This section records a search among 10 crystals of space group R-3 for one with a Debye temperature of 267.0 K, with a tolerance of 10.0 K. Candidates are calculated one after another with PET-OMat-S using UPET. The table below gives the known mean atomic mass of each candidate.

| candidate | mean atomic mass (u) |
|---|---|
| LaPb2BiO6 | 85.8 |
| MgCdC2S6 | 35.3 |
| LiFePO4 | 22.5 |
| HfNiO3 | 57.0 |
| PdPt3Bi8 | 197.0 |
| Ti2AlFeO6 | 27.5 |
| La2ScFeO6 | 47.5 |
| TaAl10Cu | 42.9 |
| MgSiO3 | 20.1 |
| MgSnSe3 | 76.0 |

Among crystals of space group R-3, a higher mean atomic mass has mostly gone with a lower Debye temperature in earlier results, and the choice of candidates is guided by this.

The first candidate is HfNiO3, with a Debye temperature of 445.6 K. The value is too high. A crystal with a higher mean atomic mass is taken next, LaPb2BiO6 (85.8 u), and gives 261.4 K. This crystal matches the target within the tolerance and is the one sought.